Fermi velocity of SiGePbC (R3m) as a function of pressure

Target: Fermi velocity of SiGePbC (R3m) equal to 9.540 ×10⁵ m/s (tolerance 0.080 ×10⁵ m/s). Varied: pressure. Method: r2SCAN, VASP. Input structures: relaxed with PBEsol. The data set contains runs at 0, 4, 8 and 16 GPa and at no other settings.

The search starts at 8 GPa, which gives 10.522 ×10⁵ m/s.

Since the result exceeds the target and one run cannot show the trend, 16 GPa is tried next. Result: 11.080 ×10⁵ m/s.

The last step moved away from the target. The next run is on the other side, at 4 GPa, and gives 10.123 ×10⁵ m/s.

Fitting a straight line to the last two results puts the target near −3.3 GPa. The run at 0 GPa, the closest available setting, gives 9.558 ×10⁵ m/s.

The result matches 9.540 ×10⁵ m/s within the tolerance. The search ends after four runs.